### Search among crystals of three elements for a target volume per atom

Which of 17 crystals of three elements has a volume per atom of 27.3 Å³, within 1.0 Å³? The volume per atom is calculated for one candidate at a time with PBE in GPAW. For all candidates, the mean atomic mass is known beforehand:

```json
[
  {"candidate": "AlIn3As4 (Pmm2)", "mean atomic mass (u)": 83.89},
  {"candidate": "Ba4TeS3 (Pm-3m)", "mean atomic mass (u)": 96.64},
  {"candidate": "Al6Cu2Ru (P-3m1)", "mean atomic mass (u)": 43.34},
  {"candidate": "Si4GeSn (I-4m2)", "mean atomic mass (u)": 50.61},
  {"candidate": "ScAlAs2 (P3m1)", "mean atomic mass (u)": 55.45},
  {"candidate": "LuAuGe (P6_3mc)", "mean atomic mass (u)": 148.19},
  {"candidate": "Mg2PbSe3 (P-3m1)", "mean atomic mass (u)": 82.12},
  {"candidate": "SiGe5N8 (F-43m)", "mean atomic mass (u)": 35.95},
  {"candidate": "Al2RhIr (P4/mmm)", "mean atomic mass (u)": 87.27},
  {"candidate": "CdCuS2 (P-4m2)", "mean atomic mass (u)": 60.02},
  {"candidate": "InCuAg2 (P3m1)", "mean atomic mass (u)": 98.53},
  {"candidate": "YGaN2 (P-4m2)", "mean atomic mass (u)": 46.66},
  {"candidate": "VCrH (Cm)", "mean atomic mass (u)": 34.65},
  {"candidate": "MnPtSb (I-4m2)", "mean atomic mass (u)": 123.93},
  {"candidate": "NaSbN2 (R-3m)", "mean atomic mass (u)": 43.19},
  {"candidate": "Si4GeC5 (Cm)", "mean atomic mass (u)": 24.50},
  {"candidate": "MgCd4Te5 (Imm2)", "mean atomic mass (u)": 111.19}
]
```

In earlier results for crystals of three elements, the volume per atom is mostly larger when the mean atomic mass is higher. This is used to choose the next candidate. Starting with ScAlAs2 gives a volume per atom of 26.2 Å³. The result falls short of the target. Next is a crystal with a higher mean atomic mass, CdCuS2 (60.02 u), which gives 21.6 Å³. Against expectation, CdCuS2 moved the result away from the target. The mean atomic mass is a rough guide only. To bring the value up, AlIn3As4 is taken next, with a higher mean atomic mass of 83.89 u. It gives 27.8 Å³. This crystal meets the criterion, so no further candidates are checked.